To find the biaxial strain in the (001) plane that gives CoAgAu2 (Pmm2) a Fermi velocity of 2.648 ×10⁵ m/s (within 0.010 ×10⁵ m/s), I ran VASP with PBE at several settings. The calculations can only be done at 0, +0.5, +1 and +1.5 %, so those are the values to pick from.

At 0 %, the result was 2.923 ×10⁵ m/s. The first run used a setting at one end of the range, and its value was too high. So only settings on one side are left. Next I tried +0.5 %. It gives 2.906 ×10⁵ m/s. The step helped but fell short. So I went further, to +1.5 %. That gave 2.650 ×10⁵ m/s. This lies within the tolerance of the target. The search took three runs.